The goal is to find the biaxial strain in the (001) plane at which the band gap of BaSrTi2O6 (Cm) comes to 2.153 eV, give or take 0.020 eV. The tool for this is PBE, run in CP2K 2026.2. Before these calculations, the structures had already been relaxed with PBEsol. Runs were possible at a fixed set of values, namely 0, +1.5, +3 and +4.5 %.

The first run, at 0 %, gives 2.088 eV.

Starting at one end of the range gave a value below the target. The search can now only go in one direction. It continues with +1.5 %. The result there is 2.145 eV.

The value falls within the tolerance. With two runs, the search is complete.